### Screening crystals of the Cu3Au type for a chosen shear modulus

We now ask which of 10 crystals of the Cu3Au type has a shear modulus of 93.22 GPa, within 6.00 GPa, calculating the shear modulus for one candidate at a time with PBEsol in VASP 6.6.1. Earlier calculations provide the volume per atom for each of the candidates, and we collect these values in the table that follows.

| candidate | volume per atom (Å³) |
|---|---|
| ScPd3 | 15.3 |
| ZrPt3 | 16.0 |
| SrPb3 | 30.1 |
| Mn3Ge | 11.6 |
| NiCu3 | 11.1 |
| NaZn3 | 17.0 |
| MnCo3 | 10.1 |
| Sr3Li | 45.2 |
| NaCd3 | 22.0 |
| Mn3Pt | 11.6 |

For crystals of the Cu3Au type, earlier results suggest that the volume per atom and the shear modulus tend to move in opposite directions: a larger volume per atom mostly comes with a lower shear modulus. This helps us choose among the candidates.

The search opens with NaCd3, whose calculated shear modulus is 13.54 GPa. As the last result is too low, we pick MnCo3, whose volume per atom of 10.1 Å³ is smaller, and find 164.87 GPa. By a linear estimate from the last two results, the target should lie at a volume per atom of about 15.7 Å³. The candidate left that comes nearest is ZrPt3, with 16.0 Å³, and its result is 119.23 GPa. A straight line through the last two results puts the target at a volume per atom of about 19.4 Å³. Of the crystals left, NaZn3 comes nearest, with 17.0 Å³, and it gives 18.03 GPa. So the search comes to an end without finding the crystal. If the guiding rule holds, its volume per atom ought to lie between 16.0 Å³ and 17.0 Å³, and the results gathered so far agree with that, but no candidate we have not yet tried has a volume per atom in this range. The closest value we obtained was 119.23 GPa, for ZrPt3.